The goal is a density of 9.741 g/cm³, within 0.040 g/cm³, for HfNb4C2N3 (R3m). The setting to adjust is the pressure, and each run uses PBEsol in VASP 6.6.1. For this exercise, the available settings are limited to 0, 4, 8 and 16 GPa.

The first run, at 0 GPa, gives 9.378 g/cm³. So far the result is too low, and it is known that pressure raises the density. The search therefore continues with 8 GPa and obtains 9.612 g/cm³. Next, a linear estimate from the last two runs gives about 12.4 GPa, so the run is made at 16 GPa. It gives 9.826 g/cm³. The search ends without a match. The settings 8 GPa and 16 GPa are next to each other among those available, and 9.741 g/cm³ falls between their results, but neither result is within the tolerance. The nearest is 16 GPa at 9.826 g/cm³, and a linear interpolation puts the target at roughly 12.8 GPa.